The aim here is to find the biaxial strain in the (0001) plane at which the strain normal to the plane of AlGaInP3 (P3m1) reaches 0.6 % within 0.1 %, using GFN1-xTB calculations in tblite. Runs are available at -2, -1, +1 and +2 % and at no other settings, which means the setting in question can only be one of these.

The search begins at +1 %, where the result is -0.6 %.

It is known that a crystal that is stretched in a plane usually gets thinner across it. With the current value too low, this pointed the search toward -2 %, and the run there gave 1.3 %.

Drawing a straight line through the two most recent points puts the target at roughly -0.9 %, and the run at -1 %, the nearest available setting, yields 0.6 %.

This lies within the tolerance, so the search ends here after three runs.